# Searching crystals that contain titanium for a wanted minimum direct gap

To find a minimum direct gap of 2.753 eV within 0.080 eV among 9 crystals that contain titanium, we calculated the candidates one at a time with r2SCAN in GPAW. Earlier calculations give the formation energy of each candidate, listed below.

```
candidate          formation energy (eV/atom)
TiSi5C6 (P3m1)                        -0.2751
CdTiO3 (I4/mcm)                       -2.4501
ZrTiS4 (P-4m2)                        -1.3606
SrTiAl2O6 (I-42m)                     -3.0444
SrCaTi2O6 (Fm-3m)                     -3.3955
CaTiO3 (I4/mcm)                       -3.4079
TiSi4C5 (Imm2)                        -0.2480
HfTi2Pb3O9 (Cmmm)                     -2.5672
ZrTiSe4 (P-4m2)                       -1.0816
```

In earlier results for crystals that contain titanium, the ones with a higher formation energy have mostly had a smaller minimum direct gap. We use this to pick the next candidate.

A first calculation for ZrTiSe4 gives a minimum direct gap of 0.324 eV. That is too low, so next comes a crystal with a lower formation energy: SrCaTi2O6, at -3.3955 eV/atom. It gives 2.309 eV. Since that is too low, we pick CaTiO3, whose formation energy is lower at -3.4079 eV/atom. Its result is 2.749 eV. So this is the crystal we were looking for.